## Finding the strain along [100] under uniaxial stress at which NiRuSiGe (Pmn2_1) reaches a given volume per atom

I looked for the strain along [100] under uniaxial stress at which the volume per atom of NiRuSiGe (Pmn2_1) comes to 13.078 Å³, within 0.009 Å³, using PBEsol in VASP 6.6.1. The setup allows runs at -3, -2, -1 and 0 % and at no other settings.

At -1 %, the first run gives 13.201 Å³.

The value so far is too high. Since stretching a crystal usually gives it more volume, the next run was -3 %, which gave 13.083 Å³. That is close enough to 13.078 Å³, so no further runs are needed.